### Finding the biaxial strain in the (001) plane that gives Si2SnC3 (Cm) a chosen mean nearest-neighbour distance

Using PET-OMat-S in UPET, we search for the biaxial strain in the (001) plane at which the mean nearest-neighbour distance of Si2SnC3 (Cm) equals 1.9412 Å, give or take 0.0010 Å. Since calculations could be done at -1.5, -0.75, 0, +0.75 and +1.5 % only, the question must be answered among these values.

A first calculation at 0 % yields 1.9357 Å.
+1.5 % is the next choice: the value is too low, and stretching a crystal usually moves its atoms apart. It yields 1.9462 Å.
Fitting a straight line to the last two runs puts the target at about +0.79 %. We take +0.75 %, as close as we can get, and find 1.9416 Å.
This is within the tolerance, so the search ends here.